### Screening films that contain tin for a chosen ionisation energy

Target: an ionisation energy of 4.5 eV (tolerance 0.2 eV) among 11 films that contain tin. I run PBE+D3 in CP2K on one candidate after another. Before these calculations I had relaxed all crystal structures with PBEsol. For each candidate the band gap is already known from earlier calculations, as follows.

| candidate | crystal structure | film | band gap (eV) |
|---|---|---|---|
| Si3GeSn2(11-20) | P3m1 | 8.3 Å, H-capped | 1.2 |
| CdSnO3(0001) | R-3 | 10.0 Å | 1.7 |
| SiGe2Sn(11-20) | R3m | 4.1 Å, H-capped | 1.9 |
| Mg2SiSnN4(100) | I-4 | 11.8 Å | 0.2 |
| GeSnO4(010) | Cmmm | 13.1 Å | 1.0 |
| SiGe3Sn2(11-20) | P3m1 | 8.4 Å, H-capped | 1.0 |
| SnO2(010) | Pbca | 4.8 Å | 2.4 |
| SnSiO4(110) | C222_1 | 15.3 Å | 2.6 |
| Cd2SnO4(010) | Pbam | 5.0 Å | 0.9 |
| Ge3Sn(11-20) | R3m | 8.3 Å, H-capped | 0.8 |
| SnPbOF2(100) | Pmmn | 11.9 Å | 2.5 |

Earlier results for films that contain tin show that those with a larger band gap mostly have a higher ionisation energy. I use this to choose the next candidate.

Run 1 is SnPbOF2(100), giving 5.9 eV. Above target, so I go to CdSnO3(0001), with a smaller band gap of 1.7 eV, and get 6.5 eV. For CdSnO3(0001) the value went the wrong way despite its band gap, so the rule of thumb does not hold every time. The search continues. Since the value is too high, I pick Ge3Sn(11-20), whose band gap is smaller at 0.8 eV. Result: 4.5 eV. It matches 4.5 eV within the tolerance, so this is the crystal I wanted.